The question here is at which biaxial strain in the (001) plane the Fermi velocity of TiFe (CsCl type) reaches 4.390 ×10⁵ m/s, within 0.040 ×10⁵ m/s. We'll answer it with PBE calculations in CP2K. Keep in mind that the choices are 0, +1.2, +2.4 and +3.6 %. We can't do a run at any other setting.

Starting at 0 %, we get 4.574 ×10⁵ m/s. Too high on the first try, and that was at the end of the range, so there is nothing further in that direction. We go to +1.2 %, which comes out at 4.387 ×10⁵ m/s. So we're within the tolerance, and that ends the search. Between the runs, exactly 4.390 ×10⁵ m/s would fall at approximately +1.18 %, by interpolation.